Finding the biaxial strain in its plane that gives BN (single layer) a set band gap

Task: find the biaxial strain in its plane at which the band gap of BN (single layer) reaches 4.620 eV within 0.010 eV, using PBEsol calculations in GPAW 26.7.0. The available settings are 0, +0.75, +1.5 and +3 %, and no others.

The run at 0 % comes out at 4.645 eV. With the extreme setting the value is too high, which leaves settings on one side only. +0.75 % comes next and gives 4.589 eV. Result: no setting found. 4.620 eV falls between the values for 0 % and +0.75 %. Closest: 0 % (4.645 eV). Straight-line estimate: about +0.33 %.